For Cd4TeSe2S (P3m1), a minimum direct gap of 0.55 eV is wanted, within 0.01 eV. The biaxial strain in the (0001) plane that gives it is found from r2SCAN calculations in VASP. Calculations can be carried out at -1, -0.5, 0, +0.5 and +1 %, and at no other settings.

A first run at 0 % gives 0.49 eV. This result is too low. To find the direction, a second run is needed. At +1 %, it gives 0.55 eV. This lies within the tolerance of the target. The search is finished after two runs.